The question is which of 11 crystals that contain vanadium has a formation energy of -0.47 eV/atom, within 0.02 eV/atom. We calculate the formation energy one candidate at a time, with r2SCAN+SOC in the unnamed plane-wave code. Before choosing, we list the volume per atom of each candidate, which earlier calculations have already provided.

| candidate | structure | volume per atom (Å³) |
|---|---|---|
| TaVN2 | Pmm2 | 9.71 |
| V5Ir | Cmmm | 13.23 |
| VMo3N4 | P-3m1 | 9.66 |
| V3Mo2 | R-3m | 14.12 |
| V3WSi2 | Fmm2 | 13.45 |
| VMoGe4 | Cmme | 14.77 |
| VMoGe3As | Cm | 14.88 |
| V3Al2WC2 | P3m1 | 12.19 |
| TiV2C | Cmcm | 11.45 |
| TiTaVAl5 | P4/mmm | 15.47 |
| V5In | Cmmm | 14.48 |

Among crystals that contain vanadium, a larger volume per atom has mostly gone with a higher formation energy in earlier results. We use this to decide which candidate to try.

The first candidate is V3WSi2, and its formation energy comes out as -0.40 eV/atom.

We are above the target, so we move to a smaller volume per atom and take V5Ir (13.23 Å³). The result is -0.36 eV/atom.

V5Ir did not behave as the rule of thumb predicts, since its result moved away from the target. So the volume per atom is not everything, and we continue. We are above the target, so we move to a smaller volume per atom and take V3Al2WC2 (12.19 Å³). The result is -0.48 eV/atom.

With this crystal the target of -0.47 eV/atom is met, and the search ends after three runs.